The task is to find the pressure at which PtSiSnC (P3m1) has a density of states near the Fermi level of 0.31 states/eV per atom, to within 0.01 states/eV per atom. The calculations use rev-vdW-DF2 in VASP 6.6.1. These calculations start from structures relaxed with PBE. The choice of settings is limited to 0, 3, 6, 9 and 12 GPa.

At 0 GPa, the first calculation yields 0.43 states/eV per atom. The first result, taken at an end of the range, was too high. This leaves only one direction open. Running with 3 GPa gives 0.38 states/eV per atom.

The linear estimate from the last two runs is about 7.2 GPa. We use the closest setting, 6 GPa, and get 0.34 states/eV per atom. The last two runs define a line that meets the target near 8.3 GPa. Running at 9 GPa, the nearest setting, gives 0.31 states/eV per atom. The value is close enough to the target, so the search ends after four runs.